## Selecting from crystals of space group Cmcm by maximum zone-centre phonon frequency without LO shift

Which of 16 crystals of space group Cmcm has a maximum zone-centre phonon frequency without LO shift of 121.0 cm⁻¹, within 30.0 cm⁻¹? We calculated the maximum zone-centre phonon frequency without LO shift with MACE-MPA-0 in MACE 0.3.16, one candidate at a time.

The known mean atomic mass of every candidate is listed below.

| candidate | mean atomic mass (u) |
|---|---|
| ZrGe2 | 78.8 |
| CsBaI3 | 130.2 |
| Na2TeO4 | 33.9 |
| RbInSe | 93.1 |
| CoRuH3 | 32.6 |
| Li2AgSb | 60.9 |
| Li2AgP | 38.2 |
| AlPtRu | 107.7 |
| Li2SeO4 | 22.4 |
| CsAgO | 85.6 |
| Ti2Nb | 62.9 |
| Li2AgAs | 49.2 |
| ZrSn2 | 109.5 |
| V3Mo | 62.2 |
| SrCoSO | 48.7 |
| MgZr2O5 | 35.8 |

Among crystals of space group Cmcm, a higher mean atomic mass mostly goes with a lower maximum zone-centre phonon frequency without LO shift, according to earlier results. This trend guided the search.

The first calculation, for V3Mo, gives 285.8 cm⁻¹. The value is too high. The next candidate, ZrGe2, has a higher mean atomic mass of 78.8 u and gives 245.7 cm⁻¹. The result exceeds the target. RbInSe, with its higher mean atomic mass of 93.1 u, gives 119.0 cm⁻¹. This is the crystal that was sought.